The question is at which pressure the mean nearest-neighbour distance of HfTiO4 (Pmn2_1) reaches 1.992 Å, within 0.001 Å. Calculations with PBE in VASP provide the answer. Only the settings 0, 2, 4 and 6 GPa can be examined, as the runs are restricted to these values.

Starting at 2 GPa, the calculation gives 1.998 Å. It is known that pressure usually brings the atoms closer together. As the result so far was too high, the search continued with 6 GPa, yielding 1.987 Å. Drawing a straight line through the last two points suggests a setting of about 4.2 GPa. The calculation at 4 GPa, the nearest possible value, gives 1.992 Å. This is close enough to the target of 1.992 Å, and the search ended after three runs.

All runs mentioned in the preceding account are summarized below in their original order.

```
pressure (GPa),mean nearest-neighbour distance (Å)
2,1.998
6,1.987
4,1.992
```